The aim of this series of runs is to find the pressure at which the mean nearest-neighbour distance of Cr2MoCN2 (Amm2) reaches 2.0489 Å, within 0.0006 Å. Each run is a MACE-MPA-0 calculation in MACE. Because runs are possible only at 0, 2, 4 and 6 GPa, any setting outside this list lies beyond what the data set can address.

A first calculation at 6 GPa returns 2.0453 Å. The value so far was too low, and since pressure usually brings the atoms closer together, the search moved to 4 GPa, which gave 2.0492 Å. With this the search was complete, since the result is within the tolerance.